# Finding the strain along [100] under uniaxial stress that gives BaGe (Cmcm) a chosen uniaxial stress

Our task is to find the strain along [100] under uniaxial stress for which the uniaxial stress of BaGe (Cmcm) comes to 1.11 GPa, allowing a deviation of 0.10 GPa. The calculations are done with PET-MAD-S 1.6 in UPET. Only a fixed set of settings is available for the runs, namely -2, -1, +1 and +2 %.

To start, we try −2 %, which gives −1.30 GPa. The result so far is too low. Since more stretching needs more tensile stress, the next setting should lie on the side that corrects this, so we ran −1 %, which gave −0.70 GPa. From a linear estimate based on the last two runs, about +2.0 % should reach the target. The closest setting available is +2 %, giving 1.37 GPa. The results at −1 % and +2 % bracket the target. A run at +1 %, between the two, gives 0.71 GPa. Here the search stops without success. Settings +1 % and +2 % sit next to each other, and their results fall on either side of 1.11 GPa, but neither is close enough. The nearer one is +2 %, which gave 1.37 GPa. Drawing a straight line between the two results puts the target at roughly +1.6 %.